Among 13 crystals that contain germanium, one is sought whose volume per atom equals 14.6 Å³, to within 0.8 Å³. Candidates are calculated one after another with PBE, using Quantum ESPRESSO. The mean atomic mass of each candidate is already known and is listed in the following table.

```
candidate     structure  mean atomic mass (u)
Ge7Sn              P3m1                    78
SiGeCO6              P2                    23
NiGe          NiAs type                    66
Ge2BiSbTe5           P1                   124
HfSiGe3SnAs8         Pm                    82
SiGeSn2C2N8          Pm                    34
GeI2             rutile                   109
Zn4SiGeO8           I-4                    35
GeO2             P3_221                    35
Si3Ge2Sn5           R3m                    82
Hf2SiGe            Pmmm                   114
Au2Ge2Se5         P-3m1                   104
SiGeSn2            C2/m                    85
```

In crystals that contain germanium, a higher mean atomic mass has usually been associated with a larger volume per atom. This observation, limited to crystals that contain germanium, guides the order in which candidates are examined.

The first calculation concerns SiGeSn2 and yields a volume per atom of 28.6 Å³. Because this value is above the target, the next calculation concerns SiGeSn2C2N8, whose mean atomic mass is lower, at 34 u. It returns 11.4 Å³. As the result is too low, GeO2 is chosen next, its mean atomic mass of 35 u being higher. It produces 14.4 Å³. With this value the search is complete, as this crystal meets the requirement.